**Matching a set band gap within crystals that contain zinc**

Among 11 crystals that contain zinc, the search looks for a band gap of 1.15 eV, within 0.10 eV. Each candidate receives its own calculation with r2SCAN+rVV10 in the unnamed plane-wave code. The candidates and their known mean atomic masses are as follows.

```json
[
  {"candidate": "Zn5CdSe6", "structure": "P3m1", "mean atomic mass (u)": 76.09},
  {"candidate": "Ca3ZnO4", "structure": "P4/mmm", "mean atomic mass (u)": 31.20},
  {"candidate": "ZnNiSb", "structure": "half-Heusler", "mean atomic mass (u)": 81.94},
  {"candidate": "ZnCdO2", "structure": "P-4m2", "mean atomic mass (u)": 52.45},
  {"candidate": "MgZnO2", "structure": "R-3m", "mean atomic mass (u)": 30.42},
  {"candidate": "ZnGeSe2", "structure": "P4mm", "mean atomic mass (u)": 73.99},
  {"candidate": "MgZn3O4", "structure": "P-4m2", "mean atomic mass (u)": 35.56},
  {"candidate": "ZnPb2Br6", "structure": "I4/mmm", "mean atomic mass (u)": 106.58},
  {"candidate": "ZrZnF6", "structure": "Fm-3m", "mean atomic mass (u)": 33.82},
  {"candidate": "ZnPbO2", "structure": "P4mm", "mean atomic mass (u)": 76.14},
  {"candidate": "ZnBe3Te2SeS", "structure": "Cm", "mean atomic mass (u)": 57.33}
]
```

In earlier results for crystals that contain zinc, the band gap is mostly smaller when the mean atomic mass is higher. The candidates are chosen with this in mind. Starting with MgZnO2, the search obtains 3.40 eV. The value is too high, so ZnBe3Te2SeS, with a higher mean atomic mass of 57.33 u, comes next and gives 1.90 eV. By a linear estimate, the target corresponds to a mean atomic mass of about 70.78 u. Of the candidates left, ZnGeSe2 with 73.99 u comes closest and returns 0.00 eV. After three runs, the search stops with no crystal found. The results and the guiding rule give the wanted crystal a mean atomic mass between 57.33 u and 73.99 u, yet none of the untried candidates lies there. ZnBe3Te2SeS comes closest, with 1.90 eV.